The maximum zone-centre vibration frequency of ZnTe (zinc blende) is to be brought to 205 cm⁻¹, within 2 cm⁻¹, by a suitable choice of share of Te replaced by Se. The calculations use PBEsol in VASP. The choice is limited to 0, 25, 50, 75 and 100 %, since these are the only settings at which runs can be made.

A first run is made at 100 %. It gives 215 cm⁻¹. The search began at the edge of the available settings, where the result came out too high. This leaves one direction open, and the run with 50 % gives 196 cm⁻¹. A linear estimate from the last two results places the target near 74 %, so the next run is at 75 %, the closest setting. It gives 205 cm⁻¹. This is close enough to the target to fall within the tolerance, and the search finishes with three runs.